**BeCdSeS (P3m1): setting the mean nearest-neighbour distance by biaxial strain in the (0001) plane**

For BeCdSeS (P3m1), we search for the biaxial strain in the (0001) plane that gives a mean nearest-neighbour distance of 2.262 Å, with a tolerance of 0.001 Å. The calculations use PBEsol in VASP. The available settings are -3.6, -2.4, -1.2 and 0 %. Nothing in between can be computed.

Starting at 0 %, we obtain 2.284 Å. We know that stretching a crystal usually moves its atoms apart. With the current value too high, that points towards -2.4 %, and the run there gives 2.270 Å. The linear estimate from the last two runs is about -3.8 %. At -3.6 %, the nearest available setting, we get 2.262 Å. This is within the tolerance of the target, so the search stops here.